AlIn3N4 (Cm): band gap against biaxial strain in the (010) plane

Question: at which biaxial strain in the (010) plane does the band gap of AlIn3N4 (Cm) reach 1.47 eV, within 0.02 eV? Calculations with HSE06 in VASP answer it. The geometries used here were relaxed with r2SCAN beforehand. Calculations can be done at -2.25, -1.5, -0.75 and 0 % and at no other settings.

A first run at 0 % yields 1.43 eV.

The opening run took the outermost setting and fell short of the target. This leaves a single direction open. Moving to −0.75 % gives 1.52 eV.

The search ends without a match. Of −0.75 % and 0 %, whose results enclose the target 1.47 eV, 0 % is closer with 1.43 eV, but still outside tolerance. A linear estimate places the target at about −0.33 %.